Suppose we need the minimum direct gap of KClO3 (R3m) to be 5.73 eV, within 0.01 eV. We find the thickness of a film with (11-20) faces that achieves this by calculating with r2SCAN+D3(BJ) in the unnamed code at one setting after another. Keep in mind that the search is limited to the settings 8.6, 11.4, 14.3 and 17.1 Å, because runs can only be carried out at these.

At 17.1 Å, the starting point, the calculation yields 5.58 eV.

With the starting setting at one extreme and its result too low, the remaining options all lay in one direction. Following that direction, 14.3 Å was run next and gave 5.64 eV.

The last step went the right way, but not far enough, so we go further, to 11.4 Å. This gives 5.73 eV.

This result meets the target within the tolerance, so we stopped the search at this point.

For reference, all of these runs are collected in the following table, in the order they were carried out.

| thickness (Å) | minimum direct gap (eV) |
|---|---|
| 17.1 | 5.58 |
| 14.3 | 5.64 |
| 11.4 | 5.73 |